Which of 10 films with (110) faces has an electron affinity of 3.9 eV, within 0.1 eV? The electron affinity is calculated with PBEsol+D3(BJ) in GPAW 26.7.0, one candidate at a time. Structures used here come from an earlier relaxation with PBE.

For each candidate, the band gap is known from earlier calculations:

```json
[
  {"candidate": "ZnSe(110)", "crystal structure": "zinc blende", "film": "18.3 Å", "band gap (eV)": 1.429},
  {"candidate": "BaSrCl4(110)", "crystal structure": "–", "film": "10 Å, Sr at the surface", "band gap (eV)": 4.530},
  {"candidate": "SiS2(110)", "crystal structure": "I-42d", "film": "8.0 Å", "band gap (eV)": 2.325},
  {"candidate": "ZnBeSe2(110)", "crystal structure": "I-42d", "film": "7.8 Å", "band gap (eV)": 2.665},
  {"candidate": "BAs(110)", "crystal structure": "zinc blende", "film": "20.4 Å", "band gap (eV)": 0.252},
  {"candidate": "Cd5Te3S2(110)", "crystal structure": "–", "film": "12 Å, S at the surface", "band gap (eV)": 0.812},
  {"candidate": "GaN(110)", "crystal structure": "zinc blende", "film": "11.3 Å", "band gap (eV)": 1.443},
  {"candidate": "GaP(110)", "crystal structure": "zinc blende", "film": "9.7 Å", "band gap (eV)": 1.012},
  {"candidate": "Hg3TeSe2(110)", "crystal structure": "–", "film": "7 Å, Se at the surface", "band gap (eV)": 0.513},
  {"candidate": "GaAgSe2(110)", "crystal structure": "I-42d", "film": "4.3 Å", "band gap (eV)": 2.144}
]
```

Earlier results for films with (110) faces show that those with a larger band gap mostly have a smaller electron affinity. This trend guided the choice of candidates.

BAs(110) comes first and gives an electron affinity of 4.8 eV.

This is too high, so a crystal with a larger band gap is next: GaN(110), at 1.443 eV. It gives 4.4 eV.

The last two results, joined by a straight line, point to a band gap of about 2.932 eV. ZnBeSe2(110), at 2.665 eV, is the closest left and gives 3.3 eV.

Linear estimation places the target at a band gap near 1.998 eV. Among the candidates left, GaAgSe2(110) lies nearest, at 2.144 eV, and its result is 3.9 eV.

The search ends with this crystal, which meets the target of 3.9 eV after four runs.